Goal: among 17 crystals that contain bismuth, find one with a degree of spin polarisation near the Fermi level of 67 % within 3 %. The degree of spin polarisation near the Fermi level is computed with PBEsol in GPAW for one candidate after another.

From earlier calculations I already have the mean nearest-neighbour distance of every candidate. They are listed here.

| candidate | mean nearest-neighbour distance (Å) |
|---|---|
| YGaFe3Bi (P-6m2) | 2.59 |
| CaMn2CdBi4 (Pmm2) | 2.97 |
| InCo4Bi (P-6m2) | 2.47 |
| InCo3BiS2 (R-3m) | 2.31 |
| CoCuAgBi (P3m1) | 2.59 |
| FeRuBi2O6 (R-3m) | 2.06 |
| CrFeBi2 (P-3m1) | 2.72 |
| VMnBi2Br2 (Pm) | 2.63 |
| ScRuBi2O6 (R3) | 2.10 |
| BiVO4 (P4/mmm) | 2.14 |
| BiFeO3 (R3m) | 1.99 |
| FeNiBi2O6 (R3) | 2.01 |
| VCrBi2 (P-3m1) | 2.79 |
| Fe2BiPO6 (R3m) | 1.82 |
| AlRuBi2O6 (R-3m) | 2.00 |
| AlRuBi2O6 (C2/m) | 1.98 |
| Fe2BiAsO6 (R3) | 1.92 |

Earlier results for crystals that contain bismuth show that those with a larger mean nearest-neighbour distance mostly have a lower degree of spin polarisation near the Fermi level. This relation guides the choice among the candidates.

The first calculation, for FeNiBi2O6, gives a degree of spin polarisation near the Fermi level of 97 %. Since the result is above the target, I picked a crystal with a larger mean nearest-neighbour distance: InCo3BiS2, at 2.31 Å. It gives 30 %. From the last two runs, a straight line reaches the target at a mean nearest-neighbour distance of about 2.14 Å. I took BiVO4 (2.14 Å), the nearest one left, and got 66 %. BiVO4 reaches 66 %, close enough to 67 %, and ends the search.